For Rb4CuIrC4 (P-3m1), the share of Rb replaced by Cs is varied until the band gap comes to 0.694 eV within 0.010 eV, with each run calculated by PBE in Quantum ESPRESSO 7.5. As input, the calculations used structures previously relaxed with PBEsol. For now, the runs are limited to the settings 0, 25, 50, 75 and 100 %.

A first run at 50 % comes out at 0.850 eV. The result lies above the target. To find out which way to move, a second run is made at 100 %, giving 0.893 eV. Since the value moved the wrong way, 0 % is tried next, with a result of 0.693 eV. With this result inside the tolerance, no further runs are needed. Exactly 0.694 eV would correspond to about 0.3 %, interpolated between the runs.

Listed here, in the order they were made, are all the runs covered in this report.

| share replaced (%) | band gap (eV) |
|---|---|
| 50 | 0.850 |
| 100 | 0.893 |
| 0 | 0.693 |